### Screening crystals of space group Imm2 for a target density

The target is a density of 6.360 g/cm³, within 0.100 g/cm³, among 9 crystals of space group Imm2. We evaluate the candidates singly with PBE+D3(BJ) in the unnamed plane-wave code. We start from the mean atomic mass, which the table gives for each candidate.

```
candidate  mean atomic mass (u)
CsRb5O6                   54.69
InB3N4                    25.41
ScB3N4                    16.68
VWMo2S8                   56.93
W3MoS8                    75.33
W3MoO8                    64.62
NbWMo2S8                  60.43
TaWMo2S8                  67.76
Li3AgAuF5                 42.07
```

The search draws on earlier results for crystals of space group Imm2, in which the density is mostly higher where the mean atomic mass is higher.

ScB3N4 comes first and gives 2.663 g/cm³.

Since the value lies below the target, we choose a higher mean atomic mass and calculate VWMo2S8 (56.93 u), which gives 5.544 g/cm³.

From a linear estimate, the target lies at a mean atomic mass of about 68.33 u. Among the candidates left, TaWMo2S8 is closest with 67.76 u, giving 6.380 g/cm³.

This crystal meets 6.360 g/cm³, and the search concludes.